**Finding a crystal with a wanted minimum direct gap among crystals that contain silicon**

Using r2SCAN in VASP, we calculate the minimum direct gap of 11 crystals that contain silicon one at a time until we find one at 1.6 eV, within 0.1 eV.

For each candidate, the mean nearest-neighbour distance is known from previous calculations, as listed below.

| candidate | mean nearest-neighbour distance (Å) |
|---|---|
| Si2GeN4 (P2_1/m) | 1.745 |
| HfSi2GeO8 (P3m1) | 1.653 |
| SiGe2 (Pmn2_1) | 2.410 |
| MgAg2SiTe4 (I-4) | 2.635 |
| Sc2Si2O7 (Fd-3m) | 1.845 |
| Si3Ge2C5 (R3m) | 1.801 |
| Na2MgSiO4 (C222_1) | 1.837 |
| ZrSiO4 (I4_1/a) | 1.734 |
| Si3SnC4 (Amm2) | 1.914 |
| Si2Bi2O7 (Fd-3m) | 1.935 |
| SiGe2SnO8 (C2/m) | 1.841 |

Within crystals that contain silicon, earlier results link a larger mean nearest-neighbour distance to a smaller minimum direct gap in most cases. This relation shapes the choice of candidates.

The first candidate is MgAg2SiTe4, and its minimum direct gap comes out as 1.3 eV. That is too low, so the next candidate should have a smaller mean nearest-neighbour distance. We chose SiGe2, whose mean nearest-neighbour distance is 2.410 Å, and it gives 0.8 eV. This is a step away from the target. SiGe2 does not follow the rule of thumb, so the mean nearest-neighbour distance cannot be the whole story. Since the value is too low, we picked Si3SnC4, which has a smaller mean nearest-neighbour distance of 1.914 Å. The result is 1.6 eV. The result lies close enough to 1.6 eV, which makes this crystal the one we wanted. The search ended after three runs.